This search determines the biaxial strain in the (11-20) plane that gives ZrCo2Si6 (P-3m1) a mean nearest-neighbour distance of 2.3334 Å within 0.0030 Å. Each run is a PBE calculation in VASP. Only the following settings can be computed: -2, -1, 0, +1 and +2 %.

The search begins at 0 %, which gives 2.3428 Å. The value so far is too high. Since stretching a crystal usually moves its atoms apart, the next setting is −2 %, which gives 2.3112 Å.

From a straight line through the two latest points, the target lies at about −0.6 %. At −1 %, the nearest setting, the result is 2.3268 Å. The target of 2.3334 Å lies between the results for the neighbouring settings −1 % and 0 %. Neither result is within the tolerance, so the search ends without a match. The closest is −1 % at 2.3268 Å, and linear interpolation places the target near −0.6 %.